**Finding the pressure at which Zr2HfSiC4 (P3m1) reaches a chosen lattice parameter c**

We want to know the pressure for which the lattice parameter c of Zr2HfSiC4 (P3m1) comes to 11.31 Å within 0.01 Å. Calculations with PBEsol, carried out in VASP 6.6.1, will tell us. You are limited to the settings 0, 2.5, 5 and 10 GPa, and no runs can be made at values in between.

We begin with a run at 2.5 GPa, which gives 11.36 Å.

Since the value is too high and pressure usually shortens the lattice parameters, there is no need to test settings on the other side. The next run, at 10 GPa, produces 11.24 Å.

A straight line through the last two runs reaches the target at about 5.6 GPa. The nearest available setting is 5 GPa, and it gives 11.31 Å.

This result is within the tolerance, which completes the search.